A search over the biaxial strain in the (001) plane for a desired volume per atom in In2Pt (antifluorite)

The aim is to determine the biaxial strain in the (001) plane at which the volume per atom of In2Pt (antifluorite) reaches 21.84 Å³ to within 0.03 Å³. The question is addressed through calculations with PBEsol in SIESTA 5.4.2. Runs were possible at -2, -1, 0, +1 and +2 % only, and the discussion below is confined to these settings.

At -2 %, the initial calculation yields a value of 21.56 Å³.

At 0 %, the calculation gives 21.86 Å³. This setting was selected because the preceding value was too low and because stretching a crystal usually gives it more volume. With this result, the target of 21.84 Å³ is met within the tolerance, and the search concludes after two runs.